I wanted to find the biaxial strain in the (0001) plane at which K2BrCl (R-3m) has a volume per atom of 32.99 Å³, give or take 0.03 Å³, and used PBEsol in GPAW to get there. My runs are limited to 0, +0.75, +1.5 and +2.25 %, with nothing in between.

I started at 0 % and got 32.38 Å³.

The current value is too low. I went to +0.75 % because stretching a crystal usually gives it more volume, and that run returned 32.59 Å³.

A linear estimate from the last two runs gives roughly +2.18 %, so the next run was at +2.25 %, the closest I can do, with 33.00 Å³.

Since this is within the tolerance, I ended the search here.

I've put every run from above into the table below, in chronological order.

```
strain (%)  volume per atom (Å³)
0                          32.38
0.75                       32.59
2.25                       33.00
```